Finding the right volume per atom among crystals that contain palladium

Our candidates are 10 crystals that contain palladium. The goal is a volume per atom of 19.627 Å³, within 0.300 Å³. Each calculation uses PBEsol in GPAW and covers one crystal.

We do not need to calculate the mean atomic mass. It is known for all candidates:

| candidate | structure | mean atomic mass (u) |
|---|---|---|
| Ni2PdRuGe4 | Pm | 77 |
| Cu4Au3PdSn4 | Amm2 | 119 |
| PdPtAs4 | P-1 | 100 |
| SrPd2Si2 | I4/mmm | 71 |
| Ti2V2PdSi3 | Pmmm | 49 |
| PdS | P4_2/m | 69 |
| Al3InPd2 | Fmm2 | 68 |
| Cs4NiPdAs4 | C2/m | 100 |
| In2Au2Pd | P-3m1 | 146 |
| V3InCu3Pd | P4mm | 71 |

Earlier results give us a rule of thumb for crystals that contain palladium. When the mean atomic mass is higher, the volume per atom is mostly larger too. This guides which candidate we try. We begin with Ni2PdRuGe4 and get 14.205 Å³. Too low. The next candidate should have a higher mean atomic mass. We choose PdPtAs4, whose mean atomic mass is 100 u, and get 19.459 Å³. The search is over after two runs: this crystal is the one we were looking for.